### Searching crystals that contain gold for a crystal with a chosen mean nearest-neighbour distance

This search aims to find which of 9 crystals that contain gold reaches a mean nearest-neighbour distance of 2.8764 Å, to within 0.0200 Å. The calculations use PET-OMat-S in UPET 0.3.1, one crystal after another. The following table gives the known mean atomic mass for every candidate.

| candidate | structure | mean atomic mass (u) |
|---|---|---|
| CuAgAuSn | F-43m | 122 |
| CoAuSi2 | Pmc2_1 | 78 |
| CuAuTe2 | R-3m | 129 |
| Ga6AgAu | R-3m | 90 |
| MnAu5 | Cmmm | 173 |
| AgAu2Sn | P-6m2 | 155 |
| GaAuS2 | I-42d | 83 |
| InNi3Au3Sn | Pmm2 | 125 |
| In3Au2Pd | R3m | 141 |

The choice is guided by a trend seen in earlier results for crystals that contain gold: those with a higher mean atomic mass mostly have a larger mean nearest-neighbour distance as well.

For AgAu2Sn, the first crystal tried, the result is 2.8018 Å. Being too low, the result points towards a higher mean atomic mass, so MnAu5 is tried next. Its mean atomic mass is 173 u, and it yields 2.8626 Å. That is within the tolerance, so this crystal is the one the search was looking for, found after two runs.